# Biaxial strain in the (0001) plane required for a target mean nearest-neighbour distance in GePbCS (P3m1)

Calculations with PBE+D3 in CP2K were used to find the biaxial strain in the (0001) plane at which the mean nearest-neighbour distance of GePbCS (P3m1) came to 2.3035 Å, to within 0.0010 Å. Runs were available for -1.5, -1, -0.5 and 0 %, and only for these.

Starting at -1 %, the calculation returned 2.2975 Å. The result up to this point was too low, and stretching a crystal usually moves its atoms apart. The search accordingly moved to 0 %, where the value was 2.3112 Å.

A linear estimate from the last two runs put the target at about -0.56 %. The run was made at -0.5 %, the closest setting available, and gave 2.3041 Å. This was within the tolerance, and the search ended after three runs.